Which of these 15 crystals of two elements has an elastic constant C11 of 211.2 GPa, within 10.0 GPa? I calculated the elastic constant C11 one candidate at a time with PET-OMAD-S in UPET.

For each candidate, the volume per atom from earlier calculations is as follows.

```
candidate    structure  volume per atom (Å³)
GaPd             P2_13                 14.51
Ge3N4           P6_3/m                 12.37
BSb        zinc blende                 17.81
LiBr          wurtzite                 24.50
TaN            WC type                 10.63
SiO2          P4_32_12                 14.85
BeCu         CsCl type                  9.47
AlPt         CsCl type                 14.32
Ni2B            I4/mcm                  8.49
LiZn             Fd-3m                 13.87
SiSn7             P3m1                 32.71
Au3As       Cu3Au type                 17.41
NiAs2             Pa-3                 15.59
Ti3Au       Cu3Au type                 16.20
Si7Sn3           I-4m2                 23.78
```

Among crystals of two elements, a larger volume per atom has mostly gone with a lower elastic constant C11 in earlier results, so the search uses that as a guide.

SiSn7 goes first and comes out at 69.1 GPa. The result is below the target, so the next candidate should have a smaller volume per atom. LiBr has 24.50 Å³ and comes out at 27.5 GPa. Against the rule of thumb, LiBr moved away from the target. Volume per atom is a guide, not the whole story. To bring the value up toward the target, we try Ti3Au, with a smaller volume per atom of 16.20 Å³. The result is 142.9 GPa. The last two results, joined by a straight line, point to a volume per atom of about 11.29 Å³. Among the candidates left, TaN is nearest, with 10.63 Å³, and gives 566.5 GPa. A linear estimate from the two most recent results suggests a volume per atom of approximately 15.30 Å³. The nearest remaining candidate is NiAs2, with 15.59 Å³, which yields 214.6 GPa. That matches the target of 211.2 GPa, and the search is done after five runs.